Which of these 9 crystals that contain strontium has a bulk modulus of 52.14 GPa, give or take 5.00 GPa? One candidate at a time, LDA calculations in VASP 6.6.1 answer that. Here is the volume per atom for each candidate, taken from earlier calculations:

```
candidate           volume per atom (Å³)
SrHf2PbO6 (Fm-3m)                 13.497
BaSrZrSnO6 (F-43m)                13.750
SrNbSO2 (P4/mmm)                  15.616
BaSrZrTiO6 (Pmm2)                 13.109
SrClF (P4/nmm)                    18.395
BaSrTiSnO6 (F-43m)                12.672
Sr2ZrPbO6 (P4/mmm)                14.211
SrSe (rock salt)                  28.860
SrTi2PbO6 (Fm-3m)                 11.647
```

To pick the next candidate, it helps that earlier results for crystals that contain strontium show the bulk modulus mostly falling as the volume per atom rises: a larger volume per atom tends to mean a lower bulk modulus.

A first run on SrClF yields 64.40 GPa.

Since the result is above the target, I picked SrSe, with a larger volume per atom of 28.860 Å³, and got 50.06 GPa.

It falls within the tolerance, so the crystal has been found.